Ba3ZrTi2O9 (P4/mmm): locating a target mean nearest-neighbour distance as a function of biaxial strain in the (001) plane

The biaxial strain in the (001) plane required for the mean nearest-neighbour distance of Ba3ZrTi2O9 (P4/mmm) to reach 2.151 Å, within a tolerance of 0.002 Å, is located by a series of PBEsol runs in VASP. The accessible settings were limited to -3.6, -2.4, -1.2 and 0 %, and no intermediate values were considered.

A value of 2.158 Å results from the initial calculation at 0 %. -1.2 % was tried next, because the value so far was too high and stretching a crystal usually moves its atoms apart. It gave 2.150 Å. The result falls within the tolerance, and the search was terminated at this point.